Calculations with r2SCAN in the unnamed plane-wave code are used to find which of 9 crystals of space group Imma has a band gap of 2.954 eV, within 0.100 eV. They are made for one candidate at a time. The table below lists the formation energy of each candidate, as known from earlier calculations.

```
candidate	formation energy (eV/atom)
BaZrTi2O7	-3.3065
AlCuMo	-0.2037
ZnCdGeS4	-0.5259
Y2Cu2SeSO2	-2.2259
GaInCdO4	-1.7616
HfWS4	-1.1328
ScAlGa	-0.5795
ZrPtS4	-1.0358
MgGaInO4	-2.2188
```

Earlier results for crystals of space group Imma show that those with a higher formation energy mostly have a smaller band gap. This guides the choice of the next candidate.

The first candidate is ZrPtS4, whose band gap comes out as 0.774 eV. This is too low, so the next candidate should have a lower formation energy: BaZrTi2O7, with a formation energy of -3.3065 eV/atom. It gives 2.869 eV. Since the result is within the tolerance, the search has found its crystal.